Sought: the strain along [0001] under uniaxial stress at which Y2ScAlO6 (R-3) has a density of 5.166 g/cm³, within 0.006 g/cm³. Calculated with PBEsol in GPAW. The settings open to calculation are -1.6, -0.8, 0, +0.8 and +1.6 %, and no others.

At 0 % the result is 5.102 g/cm³.

The current value is too low. It is known that stretching a crystal usually lowers its density. The next setting is therefore -0.8 %, giving 5.132 g/cm³.

The last two runs, joined by a straight line, put the target at about -1.71 %. The run at -1.6 %, nearest available, gives 5.163 g/cm³.

This is within the tolerance. The search is complete after three runs.